Task: find the pressure at which LuYAl2O6 (I-42m) has a density of 6.941 g/cm³ (tolerance 0.030 g/cm³). Calculations are run with PET-OMat-S in UPET 0.3.1. Calculations can be carried out at 0, 5, 10, 15 and 20 GPa and at no other settings.

Starting at 20 GPa, a value of 7.378 g/cm³ is found. Because pressure raises the density, and the value obtained so far is too high, the search was moved to 15 GPa. This run gave 7.244 g/cm³.

A straight line through the last two runs reaches the target at about 3.7 GPa. The nearest available setting, 5 GPa, gives 6.947 g/cm³. This falls within the tolerance, so no further settings were tried.